Problem: find a crystal among 12 crystals that contain cobalt with a net spin moment per atom of 0.54 μB, within 0.07 μB. Method: calculate the net spin moment per atom with optB88-vdW in SIESTA, candidate by candidate. The structures used here come from an earlier relaxation with PBE. The table below lists the density of states near the Fermi level of every candidate, taken from earlier calculations.

<table>
<tr><th>candidate</th><th>structure</th><th>DOS within 0.2 eV of the Fermi level (states/eV per atom)</th></tr>
<tr><td>TiCo2Ag</td><td>P-6m2</td><td>0.859</td></tr>
<tr><td>Co3Cu3Sn2</td><td>R-3m</td><td>1.091</td></tr>
<tr><td>Mn3CoNiPd</td><td>P4mm</td><td>0.525</td></tr>
<tr><td>Al2CoRh</td><td>P4/mmm</td><td>0.376</td></tr>
<tr><td>Fe3CoNiPd</td><td>P4mm</td><td>1.109</td></tr>
<tr><td>Sc2CoMoO6</td><td>C2/m</td><td>0.597</td></tr>
<tr><td>CdCoC2S6</td><td>R-3</td><td>0.416</td></tr>
<tr><td>MnCo2Ni</td><td>P4mm</td><td>1.445</td></tr>
<tr><td>AlCoRuGe</td><td>P4mm</td><td>0.406</td></tr>
<tr><td>Sr2CoIrO6</td><td>I4/m</td><td>0.565</td></tr>
<tr><td>Co2RhRu</td><td>P4/mmm</td><td>1.353</td></tr>
<tr><td>Co3Ni4Ag</td><td>P2/m</td><td>1.331</td></tr>
</table>

The choice is guided by earlier results for crystals that contain cobalt, in which a higher density of states near the Fermi level mostly comes with a larger net spin moment per atom.

For the first candidate, Fe3CoNiPd, the calculation gives 1.87 μB. The value exceeds the target, which points to a crystal with a lower density of states near the Fermi level. Al2CoRh has 0.376 states/eV per atom, and its calculation gives 0.04 μB. A linear estimate based on the last two results points to a density of states near the Fermi level of about 0.576 states/eV per atom. We take Sr2CoIrO6, whose density of states near the Fermi level of 0.565 states/eV per atom is closest among those left, and get 0.55 μB. No further crystals need to be checked, since this one is within the tolerance of the target.